Among 11 crystals that contain zirconium, one with a c-axis Drude plasma energy of 1.625 eV, within 0.200 eV, is sought. The c-axis Drude plasma energy is calculated for one candidate at a time at the PBEsol level with the unnamed code.

Earlier calculations provide the volume per atom of every candidate, and these values are collected below.

```
candidate  structure  volume per atom (Å³)
Zr2HfN3        P-3m1                 11.67
ZrTi2N3        P-3m1                 10.13
Zr2PdSb3       P-4m2                 21.79
ZrHfAsC         P3m1                 15.79
ZrTaVN3          P-6                 10.84
ZrHfSiC       P4/mmm                 15.65
ZrVSi2        P4/mmm                 16.71
ZrNbCN          P3m1                 11.40
ZrMoGe2         R-3m                 17.94
ZrTa2C3       I4/mmm                 11.46
ZrIn          P4/nmm                 22.39
```

In previous results for crystals that contain zirconium, the volume per atom and the c-axis Drude plasma energy tend to move in opposite directions, so a larger volume per atom is taken to indicate a lower c-axis Drude plasma energy when candidates are selected.

A value of 3.642 eV is obtained for ZrTaVN3, the first candidate. A larger volume per atom is sought next because the value is too high, and ZrHfSiC, with a volume per atom of 15.65 Å³, gives 2.652 eV. Taking a straight line through the preceding two results, a volume per atom near 20.64 Å³ is predicted. Among the remaining crystals, Zr2PdSb3 (21.79 Å³) is nearest and yields 1.599 eV. With this value, the target of 1.625 eV is reached, and this crystal was taken as the answer after three runs.